## Crystals that contain aluminium with a chosen effective electron mass

Question: which of 12 crystals that contain aluminium has an effective electron mass of 0.160 mₑ, within 0.020 mₑ? The effective electron mass is calculated with rSCAN in VASP 6.6.1, one candidate at a time. The geometries come from an earlier relaxation with r2SCAN.

Each candidate has a known band gap from earlier work. The values are these:

| candidate | structure | band gap (eV) |
|---|---|---|
| AlInAg2Te4 | I-4 | 1.02 |
| AlGa2SbAs2 | I-4m2 | 0.66 |
| AlGaIn6S8 | Amm2 | 0.96 |
| BaHfAl2O6 | P4/mmm | 2.50 |
| Al3Ga3AsP5 | P3m1 | 1.60 |
| CsAlF4 | I-4m2 | 7.62 |
| ScNb2AlO8 | Cm | 3.68 |
| Al2Ga2InN5 | R3m | 1.37 |
| Al2Ga2SbAs3 | Pm | 0.96 |
| TaAlPb2O6 | Fm-3m | 3.21 |
| ZnAl2O4 | spinel | 4.76 |
| AlGaIn6Se8 | Amm2 | 0.62 |

Earlier results for crystals that contain aluminium show a trend. Those with a larger band gap mostly have a larger effective electron mass. This guides the choice. For AlGa2SbAs2, the first candidate, the calculation gives 0.063 mₑ. The result is below the target. So the next pick is Al2Ga2InN5, with a larger band gap of 1.37 eV. It gives 0.214 mₑ. Draw a straight line through the last two results. The target falls at a band gap of roughly 1.12 eV. Next: AlInAg2Te4, with 1.02 eV. It gives 0.105 mₑ. The search ends without a match. The results so far and the search rule place the wanted band gap between 1.02 eV and 1.37 eV. No untried candidate has a band gap in that range. The closest result was that of Al2Ga2InN5, at 0.214 mₑ.